The task: find one of 10 crystals that contain antimony whose Debye temperature is 704.27 K, within 3.00 K. We calculate candidates one by one with PET-MAD-S 1.6 in UPET. For each candidate, earlier calculations provide the volume per atom. We list these values below.

```
candidate      structure  volume per atom (Å³)
Al3In3Sb4N2         P3m1                 25.02
Al2GaInSb4         P-4m2                 30.68
ZnCdSn2Sb4           I-4                 33.13
Al2In8Sb3AsP6         Pm                 27.42
B4SbAsP2              Cm                 13.65
In2SbAs              R3m                 31.59
Al2Ga2BiSb3         Pmm2                 29.95
LiSbSe2             R-3m                 23.17
Ga2In2SbAsP2          Cm                 25.61
Ga4Sb3P            P-43m                 26.53
```

For crystals that contain antimony, earlier results link the two properties: when the volume per atom is larger, the Debye temperature is mostly lower. We choose candidates with this in mind. LiSbSe2 goes first. It gives 252.43 K. This is too low. So we pick a crystal with a smaller volume per atom: B4SbAsP2, with 13.65 Å³. It gives 703.00 K. This is the crystal we are looking for, so the search ends.